## BN (wurtzite): the biaxial strain in the (0001) plane required for a given strain normal to the plane

The question was at which biaxial strain in the (0001) plane the strain normal to the plane of BN (wurtzite) reaches 0.16 %, within 0.03 %. It was answered by calculations with PBE in CP2K 2026.2. Calculations are restricted to the settings -3, -1.5, +1.5 and +3 %, and no others can be run.

A first run was made at +3 % and gave −0.32 %. The run so far gave a value that is too low, and a crystal that is stretched in a plane usually gets thinner across it. This points towards −1.5 %, which was run next and gave 0.17 %. The target of 0.16 % is met within the tolerance, so no further runs were needed.